The question here concerns Si2CN4 (Aea2): what thickness of a film with (100) faces brings its band gap to 3.683 eV, give or take 0.004 eV? Calculations with optB88-vdW, carried out in SIESTA, provide the answer. It should be kept in mind that the geometries come from a prior relaxation with PBE. The settings available for the runs are limited to 5.5, 8.3, 11.1 and 13.8 Å.

The first run, at 8.3 Å, gives 3.571 eV. So far the value is below the target. To learn which way to go, we make a second run at 13.8 Å, and it returns 3.691 eV.

Since the runs at 8.3 Å and 13.8 Å bracket the target, we choose 11.1 Å, which lies between them, and obtain 3.680 eV. This lies within the tolerance of the target, so the search ends here.